The goal is an effective electron mass of 0.564 mₑ, within 0.006 mₑ. There are 8 crystals that contain molybdenum to choose from, and each is calculated with optB88-vdW in VASP only when needed. Before these calculations, the structures had been relaxed with another method, PBE+D3(BJ).

Known from earlier calculations, the minimum direct gap of each candidate is given in the following table.

| candidate | structure | minimum direct gap (eV) |
|---|---|---|
| MoTeSe | R3m | 1.3 |
| Mo4SeS7 | P3m1 | 1.3 |
| MoSeS | P6_3mc | 1.6 |
| WMoSe2S2 | P3m1 | 1.5 |
| WMoSe2S2 | P-6m2 | 0.7 |
| MoTeSe | P6_3mc | 1.3 |
| W3MoTe2Se6 | Pmm2 | 0.9 |
| WMoTe2Se2 | Pm | 1.1 |

For crystals that contain molybdenum, the minimum direct gap and the effective electron mass mostly move in opposite directions in earlier results, with a larger minimum direct gap going with a smaller effective electron mass. The choice below follows this. The first candidate is MoTeSe (P6_3mc), with an effective electron mass of 0.504 mₑ. That is too low, so the next candidate should have a smaller minimum direct gap: WMoTe2Se2, with 1.1 eV. It gives 0.568 mₑ. Since the result lies within the tolerance, the search is over and this crystal is the one sought.